**Reaching a chosen density in KMgP (P4/nmm) by adjusting biaxial strain in the (110) plane**

We want to find the biaxial strain in the (110) plane at which KMgP (P4/nmm) attains a density of 2.23 g/cm³, to within 0.01 g/cm³. This is done with a series of calculations using PBEsol in the unnamed plane-wave code. In answering it, we can draw only on calculations at -4.5, -3, -1.5 and 0 %, the settings at which runs are possible.

Starting at −1.5 %, we obtain 2.18 g/cm³. The result up to this point is too low. It is known that stretching a crystal usually lowers its density, so the setting has to be shifted accordingly, and with −3 % the calculation gives 2.24 g/cm³. That is within the tolerance around the target of 2.23 g/cm³, which brings the search to an end. The runs, interpolated, put the setting for exactly 2.23 g/cm³ at approximately −2.75 %.